Task: find the strain along [0001] under uniaxial stress at which the uniaxial stress of TaNbCN (P3m1) reaches -9.06 GPa, within 2.00 GPa. Calculations use PBEsol in GPAW 26.7.0. Results can be obtained only for -2.4, -1.2, +1.2 and +2.4 %.

Run 1 at +1.2 % gives 9.27 GPa. The value so far is too high. Since more stretching needs more tensile stress, the next setting is -1.2 %. It gives -9.61 GPa. The result is close enough to -9.06 GPa. The search ends here, after two runs.